Matching a target minimum direct gap among crystals of three elements

The question was which of 9 crystals of three elements had a minimum direct gap of 5.0 eV, within 0.2 eV. The minimum direct gap was calculated for one candidate at a time with r2SCAN+D3(BJ) in the unnamed code. The mean nearest-neighbour distance of each candidate, known from earlier calculations, was as follows.

```
candidate	structure	mean nearest-neighbour distance (Å)
Mo2Se3S	P3m1	2.4849
Sc3In2N5	I4/mmm	2.2360
Li2Nb4O11	C2/m	1.8350
SiGeO4	P-6m2	1.6286
KClO3	R3m	1.7682
Cd5S4O	I-4m2	2.4361
Li9Bi2Sb	Immm	2.8200
HfSiS4	I4_1/amd	2.1958
Mo4Se7S	Pm	2.4932
```

Among crystals of three elements, a larger mean nearest-neighbour distance had mostly gone with a smaller minimum direct gap in earlier results. The choice was guided by this. The search began with Cd5S4O, which gave 1.2 eV. To raise the value, SiGeO4 was calculated next, its mean nearest-neighbour distance being 1.6286 Å and thus smaller. The result was 5.1 eV. This was the crystal sought, and the search ended after two runs.